Among 8 crystals of two elements, we look for one with a band gap of 4.268 eV, within 0.200 eV, calculating each candidate separately with DD-RSH-CAM in VASP 6.6.1. Structural relaxation was done beforehand, with r2SCAN+rVV10. The candidates and their known values of the mean atomic mass are given below.

\begin{tabular}{lr}
\hline
candidate & mean atomic mass (u) \\
\hline
BN (Fmm2) & 12 \\
SnO (Pbcm) & 67 \\
SnO (Pmn2\_1) & 67 \\
BN (R3m) & 12 \\
SnS2 (CdI2 type) & 61 \\
CO2 (rutile) & 15 \\
WSe2 (P6\_3/mmc) & 114 \\
SrO (rock salt) & 52 \\
\hline
\end{tabular}

Within crystals of two elements, those with a higher mean atomic mass have mostly shown a smaller band gap in earlier results, and this guides the search.

1. First in line is SrO, with a calculated value of 6.426 eV.
2. The result lies above the target. The next candidate therefore has a higher mean atomic mass: SnO (Pbcm), at 67 u, which gives 2.437 eV.
3. Next comes SnS2, whose mean atomic mass of 61 u is closest to the linear estimate of 60 u. Its result is 2.515 eV.

The search ends here without a match. From the results so far and the rule that guided the search, the wanted crystal should have a mean atomic mass between 52 u and 61 u, but none of the untried candidates falls in that range. The closest result came from SnS2, at 2.515 eV.